Target: a volume per atom of 10.92 Å³ (tolerance 0.01 Å³) for ZrTiCN (R3m), adjusted through the strain along [1-100] under uniaxial stress. Method: PBEsol, VASP. Calculations are available only at -2.4, -1.6, -0.8 and 0 %.

Starting at 0 %, the calculation gives 10.97 Å³. The result is too high. The side of the next step is fixed by the fact that stretching a crystal usually gives it more volume, and the run at -0.8 % gave 10.92 Å³. The deviation from the target of 10.92 Å³ is within the tolerance, and the search ends after two runs.